Zr3HfN4 (C2/m): the strain along [100] under uniaxial stress for a given density

The task is to find the strain along [100] under uniaxial stress at which Zr3HfN4 (C2/m) has a density of 8.88 g/cm³, within 0.01 g/cm³. The calculations use PBE in VASP 6.6.1. Runs are possible only at -3, -2, -1 and 0 %.

At 0 %, the first calculation gives 8.77 g/cm³. So far the value is too low. It is known that stretching a crystal usually lowers its density. This points to -1 % as the next setting. The result is 8.81 g/cm³. A linear estimate from the last two runs puts the target at about -2.7 %. The closest setting on offer is -3 %. It gives 8.88 g/cm³. This lies within the tolerance. The search ends after three runs.